Target: a volume per atom of 19.14 Å³ for CoAuSn2 (P3m1), within 0.01 Å³, reached by adjusting the biaxial strain in the (0001) plane. Method: PBEsol, in VASP. We can perform runs at 0, +0.5, +1 and +1.5 %, but at no other settings.

The first run, at 0 %, gives 19.08 Å³. The present result is too low, and stretching a crystal usually gives it more volume. This points to +1 % as the next setting. There the value comes out at 19.24 Å³. The last two runs, joined by a straight line, point to roughly +0.38 %. The closest setting that can be used is +0.5 %, and it yields 19.14 Å³. That is within the tolerance, and no further run is needed.